We want to find the pressure at which AlBN2 (Pmm2) attains a lattice parameter b of 6.8160 Å, to within 0.0300 Å. This is done with a series of calculations using r2SCAN+D3(BJ) in VASP 6.6.1. A run is possible at each of 0, 1, 2 and 4 GPa, and these are the only settings we can use.

A first calculation at 1 GPa returns 6.6257 Å. The result up to this point is too low. It is known that pressure usually shortens the lattice parameters, so the setting has to be shifted accordingly, and with 0 GPa the calculation gives 6.8141 Å. This lies within the tolerance of the target, so the search ends here.